# Cu3Rh (Cmmm): finding the right share of Cu replaced by Ag for a target lattice parameter b

We want the lattice parameter b of Cu3Rh (Cmmm) at 7.8616 Å, within 0.0500 Å, and need the share of Cu replaced by Ag that gets us there. Method: PBEsol, program: SIESTA 5.4.2. The available settings are limited to 0, 33.3, 66.7 and 100 %, and the answer must be sought among these.

Run 1 at 100 % gives 8.0285 Å. Since the first run already used an extreme setting and its value was too high, the search can only move one way. 33.3 % is next and gives 7.6214 Å.

The linear estimate says about 73 %. We ran the nearest available setting, 66.7 %, and got 7.8601 Å. This falls within the tolerance of the target, and the search ends after three runs.